### Shear strain between [110] and [001] required for a target minimum direct gap in GaSb (zinc blende)

For GaSb (zinc blende), the shear strain between [110] and [001] that gives a minimum direct gap of 0.720 eV within 0.007 eV is determined with TASK, using GPAW 26.7.0. The calculations were performed on structures relaxed in advance with r2SCAN. Runs are possible only at the following settings: 0, +0.75, +1.5 and +2.25 %.

A value of 0.738 eV results from the initial run at +1.5 %. The value lies above the target. To establish the direction, a further run is made at +0.75 %, which gives 0.771 eV. The last two runs, joined by a straight line, point to about +1.91 %. The nearest setting that can be used is +2.25 %, where 0.704 eV is found. The search ends without a setting being found. The results for +1.5 % and +2.25 %, which are neighbours among the available settings, enclose 0.720 eV, yet both lie outside the tolerance. +2.25 % comes closest, at 0.704 eV. By linear interpolation, 0.720 eV would be reached at about +1.90 %.